### Choosing the strain along [001] under uniaxial stress that gives ZrN (rock salt) a wanted maximum zone-centre phonon frequency without LO shift

We look for the strain along [001] under uniaxial stress at which ZrN (rock salt) has a maximum zone-centre phonon frequency without LO shift of 471.44 cm⁻¹. A deviation of up to 3.00 cm⁻¹ is accepted. The calculations use SevenNet-l3i5 in SevenNet 0.13.0. Runs can be carried out at -2.4, -1.6, -0.8 and 0 % and at no other settings.

The first setting tried is 0 %. The calculation gives 452.28 cm⁻¹. The first run was made at a setting at one end of the range, and its value was too low, so only settings on one side remain. The next run therefore uses −1.6 %, which gives 488.55 cm⁻¹. A linear estimate from the last two runs puts the target near −0.85 %. The closest setting that can be used is −0.8 %. The run there gives 470.74 cm⁻¹. The result falls inside the tolerance. The search is complete.

The table below gives each run in turn. The sequence matches the order of the work.

<table>
<tr><th>strain (%)</th><th>max. phonon at Γ, no LO shift (cm⁻¹)</th></tr>
<tr><td>0</td><td>452.28</td></tr>
<tr><td>−1.6</td><td>488.55</td></tr>
<tr><td>−0.8</td><td>470.74</td></tr>
</table>